# On the biaxial strain in its plane needed for a given film height in WMo3O12 (single layer)

The question here is the biaxial strain in its plane at which WMo3O12 (single layer) attains a film height of 6.40 Å, within 0.01 Å, and it is answered by calculations with r2SCAN in VASP. Runs could be performed at -2, -1, 0, +1 and +2 % and at no other settings.

Starting at 0 %, the value obtained is 6.34 Å. Too low as it stands, the result leaves the direction open, so the next run is placed at -2 %. It gives 6.48 Å. A straight line through the last two runs reaches the target at about -0.9 %. The nearest available setting is -1 %, which gives 6.40 Å. The result falls within the tolerance, which concluded the search.